### Locating a desired defect formation energy among zinc vacancies

Among 9 zinc vacancies, we searched for one with a defect formation energy of 5.88 eV, within 0.20 eV, calculating the defect formation energy with PBEsol in VASP for one candidate at a time.

Values of the outward shift of the neighbours from earlier calculations were available for all candidates and are given below.

```
candidate   crystal structure                                      defect  mean outward shift of neighbours (Å)
V2ZnO6                     C2                Zn vacancy, cell of 35 atoms                                  0.16
ZnCdTeSe                 P3m1                Zn vacancy, cell of 35 atoms                                 −0.18
HgZnTe2                 P-4m2                Zn vacancy, cell of 31 atoms                                 −0.21
Zn6TeSe3S2               P3m1  Zn vacancy (site 5 of 6), cell of 35 atoms                                 −0.24
MgZn3O4                  Amm2  Zn vacancy (site 2 of 2), cell of 31 atoms                                  0.21
LiZn                CsCl type                Zn vacancy, cell of 31 atoms                                 −0.13
ScZnGaO4                  R3m                Zn vacancy, cell of 27 atoms                                  0.17
MgZn2S3                  P3m1  Zn vacancy (site 2 of 2), cell of 23 atoms                                 −0.02
MgZn2O3                  Pmm2  Zn vacancy (site 1 of 3), cell of 23 atoms                                  0.22
```

Previous results on zinc vacancies showed the outward shift of the neighbours and the defect formation energy mostly rising together, those with a larger outward shift of the neighbours having a higher defect formation energy. This guided the search.

For the Zn vacancy in LiZn, calculated first, the defect formation energy came out as 0.41 eV. Since the value fell short of the target, the next candidate was chosen with a larger outward shift of the neighbours. The calculation for the Zn vacancy in MgZn2O3 (0.22 Å) yielded 5.75 eV. The result met the target of 5.88 eV within the tolerance, and this crystal was taken as the one sought.